## Matching a wanted formation energy within crystals of space group P3m1

Among 10 crystals of space group P3m1, one with a formation energy of −0.450 eV/atom, within 0.030 eV/atom, is sought. Calculations use PBEsol in VASP 6.6.1, for one candidate at a time.

The table below gives the mean nearest-neighbour distance of every candidate. These values come from earlier calculations.

```
candidate,mean nearest-neighbour distance (Å)
AlCoNi,2.4585
BeCu3O4,1.8008
AlGa3Sb2As2,2.5147
MgZnCd4S6,2.4538
Ta4WCN4,2.1916
La2YScO6,2.2707
ZrTa4WC6,2.2153
Ag2Au7Sn3,2.8583
Ga5InP6,2.3705
NaCu4SeS3,2.3224
```

The choice follows a trend seen in earlier results for crystals of space group P3m1. Those with a larger mean nearest-neighbour distance mostly have a higher formation energy.

First comes AlCoNi. Its result is −0.141 eV/atom.

The value exceeds the target. A smaller mean nearest-neighbour distance is called for. Ga5InP6 has 2.3705 Å and gives −0.344 eV/atom.

A straight line through the last two results puts the target at a mean nearest-neighbour distance of about 2.3245 Å. Of the crystals left, NaCu4SeS3 comes nearest, with 2.3224 Å. It gives −0.390 eV/atom.

This is too high. So a crystal with a smaller mean nearest-neighbour distance is next: La2YScO6, with a mean nearest-neighbour distance of 2.2707 Å. It gives −3.494 eV/atom.

The target was −0.450 eV/atom. By the data and the search rule, the wanted mean nearest-neighbour distance lies between 2.2707 Å and 2.3224 Å. None of the remaining candidates lies in this range. The closest was NaCu4SeS3, at −0.390 eV/atom. So the search found no crystal.